Selecting a crystal with a target Fermi velocity from crystals that contain selenium

Among 11 crystals that contain selenium, the search is for a crystal with a Fermi velocity of 5.85 ×10⁵ m/s, within 0.10 ×10⁵ m/s, and the candidates are taken one by one and calculated with r2SCAN+rVV10 using VASP. The calculations start from crystal structures that had already been relaxed with rev-vdW-DF2. Each candidate's mean atomic mass is available beforehand and is given in the following table.

| candidate | structure | mean atomic mass (u) |
|---|---|---|
| FeSe | NiAs type | 67 |
| FeNiTeSe | Pmm2 | 80 |
| Fe2TeSe | P4mm | 80 |
| ZrTeSe | P3m1 | 99 |
| WTeSe | P3m1 | 130 |
| FeSe | wurtzite | 67 |
| ZnPbSeS | Amm2 | 96 |
| TiSeS | P3m1 | 53 |
| PdTeSe | P3m1 | 104 |
| TiPbSeC | P3m1 | 87 |
| FeSe | rock salt | 67 |

Previous results for crystals that contain selenium suggest a common trend: where the mean atomic mass is higher, the Fermi velocity is mostly higher as well, and the search draws on this.

1. The search begins with Fe2TeSe, whose Fermi velocity comes out as 3.56 ×10⁵ m/s.
2. The result is too low, so a candidate with a higher mean atomic mass is needed, and PdTeSe, at 104 u, gives 5.91 ×10⁵ m/s.

This is accordingly the crystal that the search set out to find.